Goal: a minimum direct gap of 3.33 eV (within 0.01 eV) for MgSiO3 (C2/m), to be reached by adjusting the thickness of a film with (100) faces. All runs used PBE in VASP. The crystal structures had been relaxed with PBEsol before these calculations. We could run the calculations at 5.2, 10.3, 15.5 and 20.7 Å, and at no other settings.

First run at 5.2 Å: 2.98 eV. The first run had used a setting at one end of the range, and its result was too low. Only settings on one side were left, so 10.3 Å came next. It gave 3.22 eV. The change went toward the target but did not reach it. A run further on, at 15.5 Å, gave 3.31 eV. The last step went the right way but not far enough, so the next run was at 20.7 Å, further on. It gave 3.33 eV. That met the target within the tolerance. The search was closed after four runs.